Search over the biaxial strain in the (001) plane for a desired band gap of SiC (zinc blende)

This search looks for the biaxial strain in the (001) plane that brings the band gap of SiC (zinc blende) to 1.07 eV, with a tolerance of 0.01 eV, using PBEsol calculations run in ABINIT. The available settings for this search are 0, +0.5, +1 and +1.5 %, so the answer has to be taken from these alone.

At 0 %, the starting point, the result is 1.24 eV. With the first run at the extreme setting and its value too high, there is no room to move outward. The search proceeds with +0.5 % and obtains 1.15 eV. Based on a linear estimate through the last two runs, the target should lie at about +0.94 %. At +1 %, the nearest available setting, the result is 1.07 eV. This is within the tolerance, and the search ends with three runs in total.